This brief looks for the pressure at which Sn (I4_1/amd) has a Fermi velocity of 12.91 ×10⁵ m/s, to within 0.03 ×10⁵ m/s. The calculations use PBE+SOC and are run with FLEUR MaX-R8.1. All geometries had been relaxed with PBEsol prior to the calculations reported here. For reference, the available settings are 0, 1.5, 3 and 4.5 GPa, and no others.

The search starts at 0 GPa, with a result of 12.66 ×10⁵ m/s.

Since the first run already used the outermost setting and fell short, only one side of the range is left to try. With 3 GPa, the value comes out at 13.12 ×10⁵ m/s.

A straight line through the last two runs reaches the target at about 1.6 GPa. The nearest available setting is 1.5 GPa, which gives 12.91 ×10⁵ m/s.

This lies within the tolerance, so the search ends after three runs.